# Finding the strain along [010] under uniaxial stress that gives Ru2SiGe (P2_1) a chosen volume per atom

I tried to determine the strain along [010] under uniaxial stress at which Ru2SiGe (P2_1) reaches a volume per atom of 13.63 Å³, allowing a deviation of 0.01 Å³. All runs were done with r2SCAN in the unnamed code. My calculations are limited to the settings -1.5, -0.75, 0, +0.75 and +1.5 %.

I began with a run at 0 %, which gave 13.66 Å³. Because stretching a crystal usually gives it more volume, and my value was too high, I tried −1.5 % next and obtained 13.61 Å³. From a linear estimate based on the last two runs, the target should be at about −0.90 %. I ran the closest available setting, −0.75 %, and got 13.63 Å³. Because this result is within the tolerance of the target, I did not need any further runs.